At which thickness of a film with (110) faces does the mean nearest-neighbour distance of SiO2 (I-42d) come to 1.5966 Å, within 0.0008 Å? We answered this with PET-OMAD-S calculations in UPET 0.3.1. Only 7.1, 8.9, 10.7 and 12.5 Å are available as settings for the runs.

At 12.5 Å, the result is 1.6002 Å. Since the first run used an extreme setting and came out too high, the search could only continue in one direction. 8.9 Å was next and gave 1.5924 Å. The results at 8.9 Å and 12.5 Å bracket the target. A run at 10.7 Å, between them, gives 1.5968 Å. This meets the target within the tolerance. The search required three runs.